Which of 9 sheets that contain indium has a band gap of 0.949 eV, within 0.040 eV? We answer this by calculating one candidate at a time with SCAN in GPAW 26.7.0. We begin from values obtained in earlier calculations. The mean nearest-neighbour distance of each candidate is shown below.

```
candidate  mean nearest-neighbour distance (Å)
In2SeS                                    2.58
InBiSe3                                   2.79
InBiS3                                    2.66
InTe                                      2.80
InCuTe2                                   2.78
InSnBiSe4                                 2.85
InCuSe2                                   2.60
InSe                                      2.64
InBiTe3                                   3.00
```

For sheets that contain indium, earlier results indicate that the band gap is mostly smaller when the mean nearest-neighbour distance is larger. The next candidate is chosen with this in mind. We begin with InCuSe2. Result: 1.392 eV. The value exceeds the target. A candidate with a larger mean nearest-neighbour distance is InCuTe2 (2.78 Å), and its result is 0.946 eV. That meets the target of 0.949 eV, so the search stops with this crystal.